The aim is to locate the share of Ti replaced by Nb for which the lattice parameter a of TiB2 (P6/mmm) comes to 3.0213 Å within 0.0005 Å, using PBEsol in the unnamed code. We can run the calculation at 0, 4.17, 6.25 and 12.5 % and at no other setting.

At 6.25 %, the first result is 3.0232 Å. That is too high, and since a single run does not show which way to go, a second run was made at 4.17 %, giving 3.0216 Å. The result is within the tolerance, which ends the search after two runs.